Which of the crystals that contain nickel comes closest to the wanted density of states near the Fermi level

This page tracks a search through 11 crystals that contain nickel for a density of states near the Fermi level of 0.931 states/eV per atom within 0.040 states/eV per atom, with each candidate calculated separately in VASP at the rVV10 level. These calculations start from structures that had already been relaxed with PBEsol. For guidance, the table below gives the known mean atomic mass of each candidate.

```
candidate           mean atomic mass (u)
Fe2CoNi (Heusler)                  57.33
Ni4SiGe (P-6m2)                    55.91
Al3Ni5 (Cmmm)                      46.80
Fe2Ni2Pt3Ir (Pmmm)                125.82
Al4CoNi2Cu (Pmmm)                  43.47
MnAl2Ni (P4/mmm)                   41.90
Fe3Ni (Cu3Au type)                 56.56
LaNi2Si (R-3m)                     71.10
TlNi2Se2 (I4/mmm)                  95.94
MnCoNi2 (C2/m)                     57.81
Fe2Co3Ni2Pt (Pmmm)                 75.12
```

Among crystals that contain nickel, a higher mean atomic mass has mostly gone together with a higher density of states near the Fermi level in earlier results. We use this to choose the next candidate.

The search begins with Al3Ni5, at 0.421 states/eV per atom.

Because the result is too low, we choose Fe2Co3Ni2Pt next, whose mean atomic mass of 75.12 u is higher. Its value is 0.777 states/eV per atom.

From a straight line through the previous two points, the target should correspond to a mean atomic mass near 87.37 u. TlNi2Se2, with 95.94 u, is the closest candidate left and comes out at 0.947 states/eV per atom.

Since the result agrees with the target value, 0.931 states/eV per atom, within the tolerance, this is the crystal we wanted.